**The maximum zone-centre phonon frequency without LO shift of VC (rock salt) as a function of pressure, and where it meets the target**

We want to find the pressure at which VC (rock salt) has a maximum zone-centre phonon frequency without LO shift of 498.9 cm⁻¹, within 4.0 cm⁻¹. The runs are done with MACE-MPA-0, using MACE 0.3.16. The calculations are limited to a fixed set of settings, namely 0, 3, 6 and 12 GPa, and no values in between are available.

The first run, at 0 GPa, gives 467.9 cm⁻¹.

The first run used a setting at one end of the available range, and its value came out too low. Only settings on one side remain, so the next run uses 6 GPa. It gives 488.2 cm⁻¹.

A linear estimate from the last two runs puts the target at roughly 9.2 GPa. The nearest setting is 12 GPa, which gives 507.3 cm⁻¹.

So the search stops short. The results for 6 GPa and 12 GPa, which are adjacent settings, bracket the target of 498.9 cm⁻¹, but neither is close enough. Of the two, 12 GPa comes nearer, at 507.3 cm⁻¹. Drawing a straight line between them, the target would be reached at about 9.4 GPa.